**Selecting from crystals that contain titanium by formation energy**

Which of 13 crystals that contain titanium has a formation energy of -3.476 eV/atom, within 0.100 eV/atom? We calculate the formation energy for one candidate at a time, with MACE-MPA-0 in MACE. Earlier work gives us the mean nearest-neighbour distance for all candidates. The table collects them.

```
candidate           mean nearest-neighbour distance (Å)
Sr2ZrTiS6 (P4/mmm)                               2.6111
Ca2ZrTiO6 (Fm-3m)                                2.1402
Hf2TiN3 (I4/mmm)                                 2.1923
TiSO (Cmmm)                                      2.1191
HfTi3Si4 (Pmn2_1)                                2.4887
Zr2HfTiO8 (I-42m)                                1.9983
ZrTiTaV (Pmm2)                                   2.7605
ZrTi6TaSi8 (Pmm2)                                2.6039
TiMnN (I-4m2)                                    2.0168
Hf2TiC2O (I4/mmm)                                2.1694
TiNbN2 (P-3m1)                                   2.1623
Ti3O2 (R-3c)                                     2.0911
CaTi4O8 (R-3m)                                   2.0370
```

Earlier results for crystals that contain titanium show that those with a larger mean nearest-neighbour distance mostly have a higher formation energy. We use this to guide the choice. The search begins with ZrTiTaV, at a formation energy of 0.153 eV/atom. The result lies above the target. The next candidate needs a smaller mean nearest-neighbour distance. We take Zr2HfTiO8 (1.9983 Å) and get -3.466 eV/atom. That matches the target of -3.476 eV/atom, and we stop here after two runs.